Calculations with r2SCAN+D3(BJ) in VASP 6.6.1 are made for one candidate after another, to find which of 9 crystals of three elements has an effective electron mass of 0.483 mₑ within 0.009 mₑ. The structures used were those relaxed previously with r2SCAN, a separate method.

The table below lists the minimum direct gap for each candidate, taken from earlier calculations.

```
candidate  structure  minimum direct gap (eV)
MgZn4O5         R-3m                    2.039
CsKF2         P4/mmm                    5.884
Al5As4P          R3m                    2.591
Al7Sb2P5         R3m                    1.093
AlIn5P6           Cm                    1.390
Zn3CdO4         Pmm2                    0.680
HgSiO3           R32                    0.975
Zn3CdO4           Cm                    0.752
In3As2P         Pmm2                    0.351
```

Earlier results for crystals of three elements show that those with a larger minimum direct gap mostly have a larger effective electron mass. This guides the choice of candidates.

The first candidate is Zn3CdO4 (Cm), whose effective electron mass comes out as 0.143 mₑ. This is too low, so a crystal with a larger minimum direct gap is taken next: CsKF2, whose minimum direct gap is 5.884 eV. It gives 0.488 mₑ. With the target at 0.483 mₑ, this result is close enough, and the search concludes with this crystal.